This section describes a search for the pressure that brings the lattice parameter a of Na3SbSe4 (I-43m) to 7.1937 Å, within a tolerance of 0.0200 Å. All runs used LDA in SIESTA. Only the settings 0, 1.5, 3, 4.5 and 6 GPa are accessible in these calculations.

The search begins at 0 GPa, with a result of 7.3035 Å. Our value is too high. We know that pressure usually shortens the lattice parameters, so the next setting to try is 3 GPa, and it yields 7.0972 Å. Fitting a straight line to the last two points gives an estimate of about 1.6 GPa. The next run is at the nearest available setting, 1.5 GPa, and gives 7.1888 Å. This meets the target of 7.1937 Å: the run at 1.5 GPa gives 7.1888 Å. The search needed three runs.